We want a crystal among 10 sulfur-doped crystals whose change in volume per atom is 3.17 % to within 0.20 %. Each candidate is calculated separately with PET-OMat-S in UPET 0.3.1. Known distances to the site's neighbours from earlier calculations, one per candidate:

| candidate | crystal structure | defect | mean distance to neighbours (Å) |
|---|---|---|---|
| Sn2TeSe | R-3m | S-doped, cell of 28 atoms | 2.98 |
| Ta2NbC3 | Immm | S-doped, cell of 30 atoms | 2.48 |
| MoN | P6_3mc | S-doped, cell of 32 atoms | 2.37 |
| CaTiGeO5 | C2/c | S-doped, cell of 32 atoms | 2.13 |
| YScAl4N6 | Cm | S-doped, cell of 36 atoms | 2.33 |
| Sc3Te3N | P-62m | S-doped, cell of 28 atoms | 2.40 |
| Ga3AsP2 | P3m1 | S-doped, cell of 24 atoms | 2.50 |
| Ga2PN | P3m1 | S-doped, cell of 36 atoms | 2.47 |
| Al5GaAs6 | Pmm2 | S-doped, cell of 48 atoms | 2.51 |
| KCl | rock salt | S-doped, cell of 32 atoms | 3.15 |

The choice follows a trend from earlier results for sulfur-doped crystals: where the distance to the site's neighbours is larger, the change in volume per atom is mostly smaller. S-doped Ga3AsP2 is calculated first and gives 0.74 %. This is too low, so the next candidate has a smaller distance to the site's neighbours: S-doped YScAl4N6, at 2.33 Å. It gives 3.16 %. This is the crystal the search was looking for. It took two runs.